Tuning the density of AlN (zinc blende) by share of Al replaced by Sc

The task is to locate the share of Al replaced by Sc for which the density of AlN (zinc blende) equals 3.27 g/cm³, with a tolerance of 0.01 g/cm³. All runs use r2SCAN+rVV10 in the unnamed code. Because the runs were restricted to 0, 25, 50, 75 and 100 %, intermediate settings are not considered here.

Starting at 25 %, the calculation returns 3.33 g/cm³. With the result above the target and no direction yet known, a second run at 50 % is needed. It gives 3.37 g/cm³. Reversing direction after the wrong step, the next run is made at 0 % and yields 3.27 g/cm³. That value is acceptable, and the search is complete.